Search for NiSi (Pmmn): at what share of Si replaced by Al is the lattice parameter b equal to 3.289 Å, within 0.002 Å? Each run is a PBEsol calculation in VASP 6.6.1. Runs are available only at 0, 6.25, 12.5 and 25 %.

First run: 12.5 %, giving 3.279 Å. The result is too low. One point does not give a direction. So the next run is at 0 %, giving 3.253 Å. The last step moved away from the target. A run on the other side, at 25 %, gives 3.290 Å. This meets the target of 3.289 Å. No further runs. Interpolating between the runs gives about 23.86 % for exactly 3.289 Å.